At which biaxial strain in the (100) plane does the strain normal to the plane of Zr3N2O3 (Cmc2_1) reach 1.52 %, within 0.20 %? I answer this question with PBEsol calculations in VASP 6.6.1. The settings at which I am able to carry out runs are -2, -1, +1 and +2 %.

I start with a run at +1 % and obtain −0.93 %. My result is too low at this point. Since a crystal that is stretched in a plane usually gets thinner across it, the next setting should be −2 %. It gives 1.94 %. Somewhere between −2 % and +1 % the target must be reached, so I run −1 % next. The result is 0.96 %. No setting meets the tolerance. The target of 1.52 % lies between the results for −2 % and −1 %, which are neighbours, but neither is close enough. The closest is −2 %, with 1.94 %. A straight line between the two results reaches the target at about −1.6 %.